The aim was to find the biaxial strain in the (0001) plane at which AlCuO2 (P6_3/mmc) has a density of 5.030 g/cm³, to within 0.020 g/cm³, using PBEsol calculations in the unnamed plane-wave code. Calculations are available only at -1.2, 0, +1.2 and +2.4 %, so the answer is limited to these settings.

A first calculation at 0 % yields 5.135 g/cm³. So far the result is too high. Because stretching a crystal usually lowers its density, the search continued with +2.4 % and obtained 4.937 g/cm³.

A straight line through the last two runs reaches the target at about +1.3 %. The nearest available setting is +1.2 %, which gives 5.034 g/cm³. The result falls within the tolerance, so no further runs are needed. In total the search took three runs.